I want to find, among 12 crystals of space group P-6, one with a formation energy of -0.67 eV/atom, within 0.04 eV/atom. I compute the candidates one after another with PBE in VASP. Before starting, I collect the known volume per atom of each candidate from earlier calculations in a table.

| candidate | volume per atom (Å³) |
|---|---|
| HfNbN2 | 12.1 |
| Tb2Co12P7 | 12.0 |
| Tm2Fe12P7 | 11.9 |
| Co6SiGeSn | 12.8 |
| Si3Ge3N8 | 11.6 |
| Ca2Hg2CS | 21.4 |
| Tm2Mn3Rh9As7 | 15.9 |
| Lu2Co12As7 | 13.3 |
| Ca5Ni9P7 | 15.5 |
| Ta2Nb2VMoN6 | 11.2 |
| Ge3Sn3P2N6 | 18.0 |
| TaNbVN3 | 10.8 |

For crystals of space group P-6, earlier results show the volume per atom and the formation energy mostly rising together: a larger volume per atom, a higher formation energy. I choose the candidates with this in mind.

I begin with Ca5Ni9P7 and obtain a formation energy of -0.79 eV/atom. The value is below the target. I move to Tm2Mn3Rh9As7, whose volume per atom is larger (15.9 Å³), and obtain -0.65 eV/atom. That matches the target of -0.67 eV/atom within the tolerance, and I stop after two runs.